# Search over pressure for a chosen lattice parameter a of CaMoO3 (cubic perovskite)

The target was a lattice parameter a of 3.9033 Å for CaMoO3 (cubic perovskite), within 0.0030 Å, reached by varying the pressure. The calculations used r2SCAN in VASP. Runs were possible only at 0, 3, 6 and 12 GPa.

At 0 GPa, the first run gave 3.9311 Å. The value so far was too high. Since pressure usually shortens the lattice parameters, the next run used 3 GPa, which gave 3.9126 Å. The last step went the right way but not far enough, so the next run was at 6 GPa. It gave 3.8953 Å. No available setting satisfied the tolerance. The two neighbouring runs, 3 GPa and 6 GPa, enclosed 3.9033 Å between them. The nearer result belonged to 6 GPa (3.8953 Å), and linear interpolation indicated about 4.6 GPa.